To find the biaxial strain in its plane at which the band gap of ScSbTeSe2 (single layer) comes to 1.040 eV within 0.010 eV, we ran PBE calculations in GPAW 26.7.0. Runs were only possible at 0, +0.5, +1 and +2 %.

At 0 %, the first calculation gave 1.142 eV.
After the first run at the end of the range gave too high a value, the only settings left were on one side of it. We ran +1 % next. The result was 1.070 eV.
Still short of the target, though moving the right way. We went on to +2 %, which gave 1.003 eV.
Results for +1 % and +2 %, two neighbouring settings, enclosed the target of 1.040 eV. Both lay outside the tolerance, so the search stopped without a match. Of the two, +1 % was closer with 1.070 eV, and a linear estimate put the target at about +1.45 %.

All runs described above are listed below in the order in which they were made.

| strain (%) | band gap (eV) |
|---|---|
| 0 | 1.142 |
| 1 | 1.070 |
| 2 | 1.003 |